We want the volume per atom of CdPbTeSe (R3m) to come to 26.7 Å³, within 0.1 Å³, and ask which pressure achieves this. The answer comes from PBEsol calculations in VASP 6.6.1. The choice is restricted to 0, 2, 4 and 8 GPa, since these are the only settings at which a run can be made.

We begin at 0 GPa and obtain 27.6 Å³. So far the value is too high. Physics gives a clear hint here: pressure lowers the volume per atom. Following that hint, we move to 2 GPa and obtain 26.7 Å³. This result lies within the tolerance, which completes the search.